The question is which of 15 crystals of space group P-4m2 that contain nitrogen has a formation energy of -0.82 eV/atom, within 0.08 eV/atom. I calculated the formation energy for one candidate at a time, with r2SCAN in VASP.

Each candidate's mean atomic mass is already available. I list them below.

```
candidate,mean atomic mass (u)
Mo8N5,64
ScGa5N6,40
ScAl5N6,22
ScIn5N6,59
GaIn5N6,61
Ga3BP2N2,39
GaAs3N4,44
ScInN2,47
Pt2BrN,121
YAl2Ga3N6,36
Al2Ga3InN6,38
In3AgSe2N2,80
GaAl3N4,26
Pt2NCl,110
LiAgPbN2,70
```

I went by a trend seen in earlier results for crystals of space group P-4m2 that contain nitrogen. Those with a higher mean atomic mass mostly have a higher formation energy. The first candidate is YAl2Ga3N6. Its formation energy comes out as -1.08 eV/atom. Too low, so I picked GaAs3N4, whose mean atomic mass is higher at 44 u. Its result is 0.69 eV/atom. The last two results, on a straight line, reach the target at a mean atomic mass near 37 u. Among the candidates left, Al2Ga3InN6 is nearest with 38 u. It comes out at -0.88 eV/atom. This is the one. The search among the crystals stops here.